The change in volume per atom of GaNi2Cu2Ag3 (Pmmm) as a function of pressure

Calculations with PBEsol, performed in SIESTA, are used to determine the pressure at which the change in volume per atom of GaNi2Cu2Ag3 (Pmmm) equals -1.712 % to within 0.200 %. Calculations are available only at the following settings: 3, 6, 9 and 12 GPa.

The initial setting is 9 GPa. This gives -5.086 %. This is below the target, and a single run does not show in which direction to move. A second run is therefore made at 3 GPa, giving -1.761 %. This value satisfies the tolerance, and the search therefore ends.